Which of the point defects in crystals that contain arsenic has the change in volume per atom I want?

The task: find among 12 point defects in crystals that contain arsenic one whose change in volume per atom is -1.4 %, within 0.2 %. I worked through the candidates one at a time with LDA in VASP. I started from earlier calculations, which provide the distance to the site's neighbours of every candidate, as listed below.

\begin{tabular}{lrrr}
\hline
candidate & crystal structure & defect & mean distance to neighbours (Å) \\
\hline
Sc2ZrAs2Se2 & Pmmm & P-doped, cell of 28 atoms & 2.59 \\
AlGaSbAs & P3m1 & Te-doped, −2\% biaxial strain in the (0001) plane, cell of 36 atoms & 2.65 \\
Hf2Ru2AsP & P-6 & Si-doped, cell of 36 atoms & 2.62 \\
AlGa2AsP2 & P3m1 & In-doped, cell of 24 atoms & 2.51 \\
Ga4AsN3 & P3m1 & Ge-doped, cell of 32 atoms & 2.33 \\
Ga3As2P & P3m1 & Si-doped, cell of 36 atoms & 2.35 \\
AlGa3Sb2As2 & P3m1 & Si-doped, cell of 32 atoms & 2.37 \\
Al3AsP2 & Imm2 & Pb-doped, cell of 30 atoms & 2.68 \\
Ga3Sb2As & P3m1 & Ge-doped, +3\% biaxial strain in the (0001) plane, cell of 24 atoms & 2.45 \\
Al4InSbAs4 & Imm2 & Ga-doped, cell of 30 atoms & 2.53 \\
Ga2InAsP2 & P3m1 & N-doped, cell of 24 atoms & 2.07 \\
AlGaIn2As4 & R3m & Hg-doped, cell of 32 atoms & 2.58 \\
\hline
\end{tabular}

Earlier results for point defects in crystals that contain arsenic show that those with a larger distance to the site's neighbours mostly have a larger change in volume per atom, and I used this to guide my choice.

I started with Hg-doped AlGaIn2As4, which gives 0.9 %. The result is above the target, so I picked Si-doped Ga3As2P, whose distance to the site's neighbours is smaller at 2.35 Å. It gives -0.3 %. A straight line through the last two results puts the target at a distance to the site's neighbours of about 2.14 Å. Of the remaining candidates, N-doped Ga2InAsP2 comes nearest (2.07 Å), and it gives -4.1 %. By a straight line through the last two points, the target should lie at a distance to the site's neighbours near 2.27 Å. I chose Ge-doped Ga4AsN3 (2.33 Å) and got -0.6 %. The window I ended up with runs from 2.07 Å to 2.33 Å. That is where the distance to the site's neighbours of the crystal I wanted ought to fall, given the rule I followed and the numbers from four runs. But none of the candidates I had yet to try has a distance to the site's neighbours inside it. The closest was Ge-doped Ga4AsN3, at -0.6 %.